At which thickness of a film with (001) faces does the surface energy of BaCl2 (Pnma) reach 0.211 J/m², within 0.005 J/m²? This is answered with r2SCAN calculations in VASP. The accessible settings are limited to 4.7, 9.4, 14 and 18.7 Å, and no intermediate values can be run.

The search starts at 14 Å, which gives 0.311 J/m². Too high so far. With only one run the direction is unknown, so 4.7 Å is tried next and gives 0.214 J/m². This is within the tolerance of the target, and the search ends.